### A target elastic constant C33 among crystals of space group P3m1 that contain sulfur

We have 11 crystals of space group P3m1 that contain sulfur and want the one whose elastic constant C33 is 70.44 GPa, give or take 4.00 GPa. Using MACE-MPA-0 in MACE 0.3.16, we compute the elastic constant C33 candidate by candidate.

From earlier calculations we already know the mean nearest-neighbour distance of each candidate:

| candidate | mean nearest-neighbour distance (Å) |
|---|---|
| ZnBeCdS3 | 2.265 |
| Cd2Hg2TeS3 | 2.628 |
| MgCuSeS | 2.379 |
| ZnSiCS | 2.058 |
| HgPbS2 | 2.677 |
| Be3HgSeS3 | 2.191 |
| Zn4TeSe2S | 2.467 |
| InAgSO | 2.348 |
| ZnHgPbS3 | 2.513 |
| Mg2BeSeS2 | 2.327 |
| Cd6SeS5 | 2.586 |

Among crystals of space group P3m1 that contain sulfur, a larger mean nearest-neighbour distance mostly goes with a lower elastic constant C33, according to earlier results. That helps us pick the next candidate.

We begin with MgCuSeS, which gives 75.10 GPa.

Above the target, so we choose Zn4TeSe2S, whose mean nearest-neighbour distance of 2.467 Å is larger, and obtain 107.71 GPa.

This goes against the rule of thumb: Zn4TeSe2S takes us further from the target. The mean nearest-neighbour distance is only part of the story, so we keep looking. Since the result is above the target, we pick Cd6SeS5, with a larger mean nearest-neighbour distance of 2.586 Å. Result: 81.77 GPa.

Going by a straight line through the last two points, a mean nearest-neighbour distance of about 2.638 Å should hit the target. The nearest candidate left is Cd2Hg2TeS3 (2.628 Å), giving 72.50 GPa.

That is within the tolerance, so the search is over.